**Sr3ZrHfTiO9 (Amm2): adjusting pressure to reach a required lattice parameter a**

Problem: determine the pressure that gives Sr3ZrHfTiO9 (Amm2) a lattice parameter a of 4.04 Å ± 0.01 Å. Method: PET-OMat-S, as run in UPET 0.3.1. Calculations are available only at the following settings: 0, 3, 6 and 12 GPa.

The search starts at 0 GPa. The result there is 4.09 Å.

So far the value is too high. It is known that pressure usually shortens the lattice parameters. The search therefore moves to 6 GPa, with the result 4.04 Å. The result lies within the tolerance of the target value, and the search stops after two runs.